Sought: the strain along [0001] under uniaxial stress at which MgZnO2 (P3m1) has a volume per atom of 11.91 Å³, within 0.01 Å³. Calculations with PBEsol in VASP 6.6.1. Of all settings, only -2, -1, 0, +1 and +2 % can be used for runs.

Run 1 at 0 %: 11.86 Å³. Current value: too low. Because stretching a crystal usually gives it more volume, the search moves to +1 % and obtains 11.90 Å³. The search is complete after two runs, as this result lies within tolerance.